Which thickness of a film with (11-20) faces brings the electron affinity of ScAlN2 (P3m1) to 2.081 eV, within 0.020 eV? Calculations with PBE in Quantum ESPRESSO 7.5 can answer this. Calculations can only be run at the following settings: 5, 6.7, 8.3 and 10 Å.

At 5 Å, the calculation gives 2.564 eV. Since the starting point was an extreme setting and the result was too high, the search can only move in one direction. The next candidate is 8.3 Å, and it yields 2.167 eV. Going further in the same direction, at 10 Å, the result was 2.090 eV. That is close enough to the target of 2.081 eV, and the search concludes after three runs.